Calculations with r2SCAN in Quantum ESPRESSO were run to find the shear strain between [001] and [010] that brings the band gap of KNbO3 (Amm2) to 2.54 eV, within 0.02 eV. The crystal structures were relaxed with PBE before these calculations. Calculations can only be run at 0, +1.5, +3 and +4.5 %.

At 0 %, the first run gives 2.60 eV. Because the opening run already used the outermost setting and came out too high, the search could move in one direction only. The next run used +3 %, with the result 2.43 eV. From a linear estimate through the last two runs, the target lies at about +1.1 %. The closest setting, +1.5 %, gives 2.54 eV. Since the result falls within the tolerance of the target, the search ends.

The table below gives every run in the order of execution.

| strain (%) | band gap (eV) |
|---|---|
| 0 | 2.60 |
| 3 | 2.43 |
| 1.5 | 2.54 |